The aim is to find the biaxial strain in the (0001) plane that brings the density of GeC5 (P3m1) to 4.83 g/cm³, within 0.01 g/cm³. This is done by a sequence of calculations with PBEsol in VASP 6.6.1. The settings open to calculation are restricted to -1.2, 0, +1.2 and +2.4 %.

At -1.2 %, the first run yields 4.93 g/cm³.

Because the current result is too high and stretching a crystal usually lowers its density, the search proceeds to 0 %. The value found there is 4.83 g/cm³.

The tolerance is thereby met, and no further runs are needed.